Screening crystals that contain tantalum by longitudinal speed of sound

We look for a crystal among 11 crystals that contain tantalum with a longitudinal speed of sound of 5.091 km/s. A result within 0.070 km/s counts. Each candidate is calculated on its own with PET-OMat-S in UPET. For each candidate, the mean atomic mass is known in advance. The values are listed here.

```
candidate  structure  mean atomic mass (u)
HfTa2CrN4       P3m1                  81.1
Ti2TaW5       I4/mmm                 149.5
ScTaFeCo        P4mm                  85.2
TaW4            C2/m                 183.3
TaCr2CN2        P3m1                  54.2
TiTaO4          Pnc2                  48.8
HfTa2N3        P-6m2                  97.1
TiTaAl2         Pmmm                  70.7
TiTaV2Si4       Pmm2                  55.4
TiTaNb2O8         Cm                  45.2
TaCu2Ru       P4/mmm                 102.3
```

The choice was guided by earlier results for crystals that contain tantalum. In that group, those with a higher mean atomic mass mostly have a lower longitudinal speed of sound.

For Ti2TaW5, the first candidate, we get 4.345 km/s. This is too low. So we pick a crystal with a lower mean atomic mass: TaCu2Ru, with 102.3 u. It gives 4.894 km/s. From the last two results, a straight line suggests a mean atomic mass near 85.4 u. We take ScTaFeCo, whose mean atomic mass is 85.2 u. The result is 4.985 km/s. A linear estimate from the last two results gives a mean atomic mass of about 65.3 u. TiTaAl2 is the closest of the remaining candidates, with 70.7 u. It gives 5.477 km/s. A straight line through the last two results puts the target at a mean atomic mass of about 82.1 u. Of the crystals left, HfTa2CrN4 comes closest, at 81.1 u. It gives 5.045 km/s. This result is within the tolerance, so the search is over. This is the crystal we wanted.